**Finding a target surface energy among films with (11-20) faces**

The task is to find which of 9 films with (11-20) faces has a surface energy of 0.208 J/m², within 0.050 J/m². We calculate the surface energy for one candidate at a time with PET-MAD-S 1.6 in UPET. We start from the mean nearest-neighbour distance of each candidate, which earlier calculations provide. The table shows the values.

| candidate | crystal structure | film | mean nearest-neighbour distance (Å) |
|---|---|---|---|
| BaPdAs(11-20) | P-6m2 | 6.5 Å | 2.740 |
| BeSnAs2(11-20) | R3m | 7.9 Å | 2.343 |
| Ge3Pb(11-20) | P3m1 | 10.5 Å | 2.566 |
| WSiC2(11-20) | P6_3mc | 4.6 Å | 1.860 |
| CuAg(11-20) | R-3m | 8.3 Å | 2.585 |
| Al4CuRu(11-20) | R-3m | 4.1 Å | 2.430 |
| Ga2CS(11-20) | R3m | 8.8 Å | 2.028 |
| Cd2AsCl(11-20) | P3m1 | 8.9 Å | 2.557 |
| BaSrI2F2(11-20) | R-3m | 6.4 Å | 2.853 |

For films with (11-20) faces, earlier results suggest that the mean nearest-neighbour distance and the surface energy move in opposite directions: a larger mean nearest-neighbour distance mostly means a lower surface energy. The choice of candidate follows this rule. We start with Al4CuRu(11-20), which gives 1.451 J/m². Too high. We pick BaSrI2F2(11-20), whose mean nearest-neighbour distance is larger at 2.853 Å, and obtain 0.193 J/m². This is the one we were looking for, found after two runs.